For ZrPtGe (half-Heusler), the biaxial strain in the (001) plane is varied until the phonon-limited hole mobility at 300 K normal to the strained plane is 274.2 cm²/(V s) within 20.0 cm²/(V s). Each run is an r2SCAN calculation in VASP. For the mobility, the bands were fitted to HSE06 in VASP, and the electron–phonon couplings come from a GGA in Quantum ESPRESSO. We can run at -4.5, -3, -1.5 and 0 %, nothing in between.

Run one is at 0 % and gives 180.1 cm²/(V s). Result too low at the extreme setting used first. Only one side is left to try, starting with -3 %: 321.3 cm²/(V s). By a straight line through the last two points, the target lies at about -2.0 %. The run at -1.5 %, the closest setting available, gives 231.0 cm²/(V s). Search ends without a match. 274.2 cm²/(V s) lies between the results of the neighbours -3 % and -1.5 %, yet both miss the tolerance. -1.5 % comes closest at 231.0 cm²/(V s), and linear interpolation puts the target near -2.2 %.